For KLaTiO4 (P4/nmm), the question is which pressure gives a minimum direct gap of 2.64 eV within 0.01 eV. Each run is an LDA calculation in CP2K. The entries for this crystal cover 0, 2.5, 5 and 7.5 GPa and no other settings.

First run: 0 GPa, giving 2.55 eV.

A value below the target at the end of the range leaves only one direction open. The run with 2.5 GPa comes next and gives 2.58 eV.

The last two results, joined by a straight line, point to about 7.5 GPa. At 7.5 GPa, the nearest setting, the result is 2.65 eV.

This is within the tolerance of the target, and the search ends after three runs.